The question here is which thickness of a film with (110) faces gives NbNiSi (half-Heusler) a surface energy of 2.03 J/m², within 0.01 J/m². I calculated it with PBEsol in the unnamed plane-wave code. Runs are possible at 4, 6, 7.9 and 9.9 Å and at no other settings.

At 4 Å the result is 2.24 J/m². Since the starting setting was already an extreme one and the result was too high, I could only move in one direction. The next run, with 7.9 Å, gives 2.04 J/m². This lies within the tolerance, which ends the search after two runs.